The aim here is to find at which strain along [0001] under uniaxial stress the volume per atom of HgZnTe2 (P3m1) comes to 31.37 Å³, within 0.01 Å³. I answer this with PBEsol calculations in VASP. Calculations can be carried out only at the following settings: 0, +0.5, +1 and +1.5 %.

My first run used +1 % and gave a value of 31.33 Å³.

The value obtained so far was too low. Since stretching a crystal usually gives it more volume, I chose +1.5 % as the next setting, which gave 31.40 Å³. For the adjacent settings +1 % and +1.5 %, the results enclose 31.37 Å³ but remain outside the tolerance. I found the closest agreement for +1.5 %, with 31.40 Å³. Linear interpolation between +1 % and +1.5 % suggests that the target corresponds to about +1.29 %.